## Search among crystals that contain bismuth for a given transverse speed of sound

The target was a transverse speed of sound of 1.68 km/s, within 0.07 km/s, among 9 crystals that contain bismuth. Each candidate was calculated separately with PET-OMAD-S in UPET.

The table below gave the known mean atomic mass of each candidate.

```
candidate              mean atomic mass (u)
ScAl2BiN4 (R-3m)                      45.49
K4CdBi2 (R-3m)                        98.11
In2Pt8Bi (P4/mmm)                    181.75
SrCa2BiN (P4/mmm)                     78.15
CaMg2Bi2 (P-3m1)                     101.33
MgNiBi (half-Heusler)                 97.33
LiCdBi (half-Heusler)                109.44
Au2Bi (cubic Laves)                  200.97
Li4Mg4Bi3As (P-43m)                   68.90
```

The choice of candidates followed earlier results for crystals that contain bismuth, in which a higher mean atomic mass mostly came with a lower transverse speed of sound. Calculation began with ScAl2BiN4, whose transverse speed of sound came out at 4.11 km/s. The value lay above the target. In2Pt8Bi, with a higher mean atomic mass of 181.75 u, was calculated next and gave 1.68 km/s. The result matched the target of 1.68 km/s within the tolerance, so this crystal was the one sought.